## How to set the share of Sb replaced by As so that AlIn2BSb4 (Pmm2) reaches a chosen volume per atom

To find the share of Sb replaced by As that brings the volume per atom of AlIn2BSb4 (Pmm2) to 23.44 Å³ (within 0.30 Å³), I ran a series of r2SCAN calculations with VASP. The choice is limited to 0, 12.5, 62.5, 87.5 and 100 %, so any answer has to be one of those.

The run at 12.5 % is the starting point, and it yields 28.18 Å³. Too high, but a single run doesn't show the trend. A second run at 0 % gives 29.02 Å³. A straight line through the last two runs reaches the target at about 83 %. The nearest available setting is 87.5 %, which gives 23.58 Å³. That is within the tolerance, so the search stops here.